Search over biaxial strain in the (001) plane for a target density of In4As2PN (Cm)

I wanted to find the biaxial strain in the (001) plane at which In4As2PN (Cm) had a density of 5.72 g/cm³, to within 0.01 g/cm³, and ran PET-MAD-S 1.6 calculations in UPET to find it. Runs were possible at -1, 0, +1 and +2 % and at no other settings.

My first run was at 0 %. It gave 5.67 g/cm³.

Since stretching a crystal usually lowers its density and the current value was too low, the next run went to −1 %. That run gave 5.72 g/cm³.

The result was within the tolerance, which ended the search after two runs.